I ask at which pressure the mean nearest-neighbour distance of K2Te (antifluorite) reaches 3.381 Å, within 0.010 Å, and answer it with PET-OMat-S calculations in UPET. I can only run calculations at the following settings: 0, 1.5, 3 and 4.5 GPa.

Beginning with 0 GPa, I get 3.566 Å. The value so far is too high. Since pressure usually brings the atoms closer together, I move to 3 GPa, which gives 3.380 Å. With this value inside the tolerance, the search is complete after two runs.